For Co3O4 (Fd-3m), the pressure that gives a mean nearest-neighbour distance of 1.9135 Å, within 0.0006 Å, is sought with PET-OMat-S+D3(BJ) calculations in UPET. Available settings for runs: 0, 1.5, 3 and 4.5 GPa, and none in between.

The first run, at 0 GPa, gives 1.9223 Å.

Because pressure usually brings the atoms closer together, a value that is too high points to 1.5 GPa. That setting gives 1.9180 Å.

A straight line through the last two runs reaches the target at about 3.1 GPa. The nearest available setting, 3 GPa, gives 1.9138 Å.

That is close enough to 1.9135 Å, within tolerance, so no further run is made.